**Crystals that contain mercury screened by volume per atom**

The task: among 15 crystals that contain mercury, find one whose volume per atom is 24.997 Å³, within 0.300 Å³. We run PBEsol in VASP 6.6.1 for one crystal at a time.

Here is the mean atomic mass of each candidate. These values are already known.

```
candidate    structure  mean atomic mass (u)
Zn4Hg2TeSe5       P3m1                  98.8
Hg3PbS4            R3m                 117.2
CdHg3S4            R3m                 105.3
Mg5HgTeSe4S         Cm                  66.5
ZnCdHg2Te4       I-42m                 136.2
HgGeSb2            R3m                 129.2
CaHg2As2        I4/mmm                 118.2
BaHgBi           P-6m2                 182.3
Cd5HgTe3Se3         Cm                 115.2
CdHgS2           F-43m                  94.3
Hg3Te2Se         P-3m1                 156.0
Zn3Hg3Te5S        P3m1                 122.3
Hg2TeSe          I-42d                 151.9
CdHgTeSe          P3m1                 129.9
HfHgO3            R-3c                  85.4
```

Earlier results for crystals that contain mercury show that those with a higher mean atomic mass mostly have a larger volume per atom. We use this to guide the choice. First up is CdHg3S4, with a volume per atom of 25.346 Å³. We are above the target. So we look for a lower mean atomic mass. Zn4Hg2TeSe5, at 98.8 u, gives 25.358 Å³. This is further from the target than before, even though Zn4Hg2TeSe5 was chosen by the rule of thumb. Clearly the mean atomic mass is not the only thing that matters. We keep going. We are above the target. So we look for a lower mean atomic mass. CdHgS2, at 94.3 u, gives 25.157 Å³. That is close enough to 24.997 Å³. This crystal is the one we wanted.